This search looks for the strain along [001] under uniaxial stress at which the transverse strain of BaLiGaP2 (I-4m2) comes to 0.462 %, within 0.040 %, using MACE-MPA-0 in MACE 0.3.16. Only the settings -2, -1, +1 and +2 % are available for runs.

The search begins at +2 %, with a result of -0.400 %. The value so far is too low. Since a crystal that is stretched in one direction usually shrinks across it, the search moves to +1 %, which gives -0.205 %.

From a linear estimate on the last two points, the target lies at about -2.4 %. The run at the nearest setting, -2 %, gives 0.452 %. This value falls within the tolerance, and the search concludes.

The runs described above appear below in the order in which they were carried out.

```
strain (%)	transverse strain (%)
2	-0.400
1	-0.205
-2	0.452
```